We seek the biaxial strain in the (0001) plane at which Mg3Au (P6_3/mmc) has a strain normal to the plane of −0.30 %, within 0.04 %. The calculations use optB88-vdW in CP2K. The search is limited to the settings -1.6, -0.8, +0.8 and +1.6 %.

At −0.8 %, the first run yields 0.29 %. The value so far is too high. We know that a crystal that is stretched in a plane usually gets thinner across it. The next setting is therefore +1.6 %. It gives −0.42 %. The target lies between the results at −0.8 % and +1.6 %. So the next run is at +0.8 %, between them. It gives −0.23 %. The search ends without a match. Neighbouring settings +0.8 % and +1.6 % bracket the target −0.30 %. Both results lie outside the tolerance. Setting +0.8 % comes closest, with −0.23 %. Interpolating between the two gives about +1.09 %.